## Finding a crystal with a wanted density among crystals that contain bromine

We want to find, among 17 crystals that contain bromine, one with a density of 5.490 g/cm³ give or take 0.200 g/cm³. Each candidate is calculated in turn using VASP with r2SCAN. The table below lists the mean atomic mass of each candidate, which is already known.

| candidate | mean atomic mass (u) |
|---|---|
| ZrBrN (P-3m1) | 61.7 |
| AgBr (rock salt) | 93.9 |
| SrTlBr3 (cubic perovskite) | 106.3 |
| K2Br3 (P-3m1) | 63.6 |
| CsBr (zinc blende) | 106.4 |
| RbBr (CsCl type) | 82.7 |
| Cs3Sc2Br9 (P6_3/mmc) | 86.3 |
| Na3SBr (Pm-3m) | 36.2 |
| CsHgBr3 (cubic perovskite) | 114.6 |
| RbCaBr3 (cubic perovskite) | 73.1 |
| RbBr (NiAs type) | 82.7 |
| Hf2Pd2Se2Br2O3 (P-3m1) | 85.1 |
| CsBr (CsCl type) | 106.4 |
| TlBr2 (R-3m) | 121.4 |
| Li3BrO (Pm-3m) | 23.3 |
| RbBr (P4/mmm) | 82.7 |
| KBrF3 (R3m) | 35.2 |

Earlier results for crystals that contain bromine show that those with a higher mean atomic mass mostly have a higher density. This guides which candidate to try next.

For K2Br3, the first candidate, we get 2.948 g/cm³. We need to go up, so we try CsBr (zinc blende), whose mean atomic mass of 106.4 u is higher. The calculation gives 2.579 g/cm³. The result for CsBr (zinc blende) moved away from the target, against the rule of thumb, so mean atomic mass is clearly not the only thing that matters. We need to go up, so we try TlBr2, whose mean atomic mass of 121.4 u is higher. The calculation gives 6.121 g/cm³. From the last two results, a linear estimate gives a mean atomic mass of about 118.7 u. CsHgBr3, at 114.6 u, is the closest remaining candidate, and the calculation gives 5.396 g/cm³. This crystal meets the target within the tolerance. The search took four runs in total.